Search over biaxial strain in the (0001) plane for a target density of TiSn2S6 (P-3m1)

At which biaxial strain in the (0001) plane does the density of TiSn2S6 (P-3m1) come to 4.167 g/cm³, within 0.004 g/cm³? Runs with CHGNet 0.3.0+D3(BJ) in the chgnet package were made to find out. Runs were possible only at the following settings: -1.6, -0.8, 0, +0.8 and +1.6 %.

A first run at 0 % gave 4.199 g/cm³. So far the value had been too high. It is known that stretching a crystal usually lowers its density. On that basis +0.8 % was chosen next, and it gave 4.180 g/cm³.

From the last two runs, a linear estimate pointed to about +1.35 %. At +1.6 %, the nearest setting available, the result was 4.160 g/cm³. Neither +0.8 % nor +1.6 %, adjacent among the available settings, gave a result within the tolerance, although 4.167 g/cm³ lay between their results. Interpolating linearly between the two suggested about +1.32 %. The better result came from +1.6 %, with 4.160 g/cm³.

The table below records every run in the order in which it was carried out.

```
strain (%)  density (g/cm³)
0                     4.199
0.8                   4.180
1.6                   4.160
```